This section records a search for the share of Hf replaced by In that brings the density of HfN (rock salt) to 12.715 g/cm³, with a tolerance of 0.300 g/cm³. All runs use LDA in SIESTA 5.4.2. Calculations are available only at the following settings: 0, 25, 50, 75 and 100 %.

Starting at 75 %, the result is 9.646 g/cm³. That falls short of the target, but one point alone does not indicate which way to go. A second run at 50 % gives 11.068 g/cm³.

A straight line through the last two runs reaches the target at about 21 %. The nearest available setting is 25 %, which gives 12.635 g/cm³. That is close enough to 12.715 g/cm³, and no further runs are made. In total three runs were needed.